The goal is to find, among 8 crystals with the cubic perovskite structure, a crystal whose Young's modulus is 332 GPa to within 9 GPa. The Young's modulus was computed with r2SCAN in VASP, candidate by candidate.

Earlier calculations give the following formation energy for the candidates:

| candidate | formation energy (eV/atom) |
|---|---|
| AlGaO3 | -1.754 |
| LaAlO3 | -3.685 |
| CaSiO3 | -3.115 |
| MgAgF3 | -2.791 |
| BaCrO3 | -2.580 |
| KTaO3 | -2.954 |
| YCuO3 | -2.106 |
| CsGeBr3 | -1.340 |

Earlier results for crystals with the cubic perovskite structure show that a higher formation energy mostly goes with a lower Young's modulus, so that's a useful guide for picking the next candidate. I started with MgAgF3, which gives 118 GPa. Since the result is below the target, I picked a crystal with a lower formation energy, LaAlO3 with -3.685 eV/atom, and got 345 GPa. Since the result is above the target, I picked a crystal with a higher formation energy, CaSiO3 with -3.115 eV/atom, and got 415 GPa. CaSiO3 went in the opposite direction to what the formation energy suggested, so the formation energy is only a rough guide. Since the result is above the target, I picked a crystal with a higher formation energy, KTaO3 with -2.954 eV/atom, and got 334 GPa. This crystal fits 332 GPa, which means the search is over after four runs.